Which of 11 crystals of three elements has an effective electron mass of 0.453 mₑ, within 0.020 mₑ? The effective electron mass is calculated for one candidate at a time with PBEsol+D3(BJ) in GPAW. Before the search starts, the band gap of the candidates is already available from earlier calculations. The values are collected here.

```
candidate        band gap (eV)
LiGaO2 (R-3m)             3.94
Al2SeS (P6_3mc)           0.96
Al2SbAs (R3m)             0.57
AlGa2As3 (Imm2)           1.06
B4PN3 (P-6m2)             0.41
GaInS2 (R3m)              0.97
Al3AsP2 (P3m1)            1.17
GePbC2 (P-4m2)            0.59
LiICl2 (R-3m)             1.36
NaInCl4 (R-3m)            1.87
Mg2PI (R3m)               1.11
```

Earlier results for crystals of three elements show that those with a larger band gap mostly have a larger effective electron mass. This guides the choice of the next candidate.

The first candidate is GePbC2, with an effective electron mass of 0.083 mₑ.

Because the last result falls short of the target, NaInCl4 is taken next for its larger band gap of 1.87 eV. Its result is 0.433 mₑ.

The result matches the target of 0.453 mₑ within the tolerance, and this crystal is the one sought. The search ends after two runs.